Finding the strain along [0001] under uniaxial stress that gives Co3Rh (P-6m2) a chosen Fermi velocity

Using PBEsol in GPAW, we look for the strain along [0001] under uniaxial stress that brings the Fermi velocity of Co3Rh (P-6m2) to 2.993 ×10⁵ m/s, within 0.007 ×10⁵ m/s. We restrict the search to -1, -0.5, 0, +0.5 and +1 %, since these are the only settings at which a run is possible.

A first calculation at 0 % gives 2.960 ×10⁵ m/s. The result is below the target. To find the direction, we run at -1 % as well, and obtain 2.889 ×10⁵ m/s. The last two runs, joined by a straight line, put the target at about +0.46 %. We take +0.5 % as the nearest setting and find 2.992 ×10⁵ m/s. We are now within the tolerance, so no further run is needed. The search takes three runs in total.